Goal: find among 13 crystals that contain silicon a crystal whose effective hole mass is 0.272 mₑ, within 0.050 mₑ. Each candidate was calculated separately with PBEsol in GPAW 26.7.0.

Values of band gap for all candidates were available from earlier calculations:

\begin{tabular}{lrr}
\hline
candidate & structure & band gap (eV) \\
\hline
Mg2SiGeN4 & P2\_1 & 3.4 \\
ZnSiO3 & Ibam & 3.4 \\
MgCuAgSiS4 & I-4 & 1.4 \\
Sc2Si2O7 & Fd-3m & 3.8 \\
HfTiSi2O8 & Imm2 & 1.9 \\
ZnCdSi2S6 & R3 & 1.4 \\
Cs4Si2AsP3 & Cm & 1.2 \\
Si2SnPbS6 & R3 & 1.1 \\
SiGe & Pmna & 0.4 \\
ZnHgSiSe4 & I-4 & 1.0 \\
Mg2SiPbP4 & I-4 & 0.9 \\
MgCuAgSiSe4 & I-4 & 0.6 \\
Zn4SiS6 & Cc & 1.6 \\
\hline
\end{tabular}

The choice followed earlier results for crystals that contain silicon, in which a larger band gap was mostly accompanied by a larger effective hole mass.

First calculated was ZnSiO3, with an effective hole mass of 1.569 mₑ.

The value was above the target. We moved to a smaller band gap and took MgCuAgSiSe4 (0.6 eV), which gave 0.280 mₑ.

So this was the crystal in question, found after two runs.